## Which of the crystals of three elements has the wanted transverse speed of sound

The task is to find, among 11 crystals of three elements, one whose transverse speed of sound is 3.9 km/s, within 0.1 km/s. I calculate candidates one by one with PBEsol in the unnamed code. For each candidate, the mean atomic mass is already known. The table gives it.

```
candidate,structure,mean atomic mass (u)
WSnS4,Imma,71.80
InAgAu,half-Heusler,139.89
Ta3WC2,P3m1,125.12
YTaN2,P6_3/mmc,74.47
RuSbO3,R3c,54.17
YNiBi,half-Heusler,118.86
ZrSiS,P4/nmm,50.46
V2CrFe,Heusler,52.43
VW3N4,P-6m2,82.31
NaZnGe,P4/nmm,53.67
ZrTiO2,P321,42.77
```

Among crystals of three elements, a higher mean atomic mass mostly goes with a lower transverse speed of sound, according to earlier results. That guides which candidate I try.

For RuSbO3, the first candidate, the transverse speed of sound comes out at 2.9 km/s. The result falls short, so a crystal with a lower mean atomic mass comes next. For ZrTiO2 (42.77 u) I get 4.5 km/s. Going by a straight line through the last two results, the target lies near a mean atomic mass of 47.05 u. The closest remaining candidate is ZrSiS, at 50.46 u, which gives 4.3 km/s. Since the result lies above the target, I pick NaZnGe, whose mean atomic mass is higher at 53.67 u. It gives 2.1 km/s. That is too low, so I take a crystal with a lower mean atomic mass next: V2CrFe, whose mean atomic mass is 52.43 u. It gives 3.9 km/s. That is within the tolerance, so this is the crystal the search was for.